We want the change in volume per atom of Si4Ge2SnC3 (R3m) at -1.862 %, within 0.200 %, and need the pressure that gets us there. Method: GFN1-xTB, program: tblite 0.8.0. The available settings are limited to 2, 4, 6 and 8 GPa, and the answer must be sought among these.

At 8 GPa the first run comes out at -6.126 %. Since the first run already used an extreme setting and its value was too low, the search can only move one way. 4 GPa is next and gives -3.379 %. Going by a linear estimate, about 1.8 GPa. The nearest setting is 2 GPa, giving -1.782 %. That is within the tolerance, so the search stops here after three runs.